Problem: determine the biaxial strain in the (100) plane that gives Hf2Nb3 (Fmmm) a density of 10.730 g/cm³ ± 0.007 g/cm³. Method: PET-OMat-S, as run in UPET. Runs can be carried out at -0.75, 0, +0.75 and +1.5 %, and at no other setting.

The search starts at 0 %. The result there is 10.689 g/cm³. Result so far: too low. Physical basis for the next step: stretching a crystal usually lowers its density. Next setting: -0.75 %, giving 10.734 g/cm³. This meets the target of 10.730 g/cm³ within the tolerance. The search is complete.